# P3N5 (Imm2): reaching a target volume per atom by varying the strain along [001] under uniaxial stress

This search concerns P3N5 (Imm2). We want its volume per atom to come to 9.15 Å³, within 0.02 Å³, by choosing the strain along [001] under uniaxial stress. Each setting is calculated with PET-MAD-S 1.6 in UPET 0.3.1. Settings in between cannot be run. The allowed settings are -3.6, -2.4, -1.2 and 0 %.

At -1.2 %, the first run gives 9.29 Å³. Our value is too high. It is known that stretching a crystal usually gives it more volume. This points to -2.4 % as the next setting. With -2.4 %, the value is 9.19 Å³. The direction was right, but the step was too small. The next run is at -3.6 %. The result is 9.10 Å³. The search ends without a match. The results for -3.6 % and -2.4 % lie on either side of 9.15 Å³. Both miss the tolerance. We report -2.4 %, with 9.19 Å³, as the closest. Between the two results, a straight line reaches 9.15 Å³ at about -2.9 %.

The table below lists all runs described above, in the order in which they were made.

```
strain (%)  volume per atom (Å³)
-1.2                        9.29
-2.4                        9.19
-3.6                        9.10
```